The target is a density of 5.910 g/cm³ for ZrTiN (Cmmm), within 0.006 g/cm³. The setting to vary is strain along [010] under uniaxial stress. Each run uses PBE in Quantum ESPRESSO 7.5. The settings at which a calculation may be performed are restricted to -2, -1, 0, +1 and +2 %.

A first calculation at -1 % gives 5.969 g/cm³.

So far the result was too high. It is known that stretching a crystal usually lowers its density. That pointed to +1 % as the next setting. The run gave 5.907 g/cm³.

The search ends at +1 %. The value there is 5.907 g/cm³, which meets the target.

For exactly 5.910 g/cm³, interpolation between the runs gives about +0.90 %.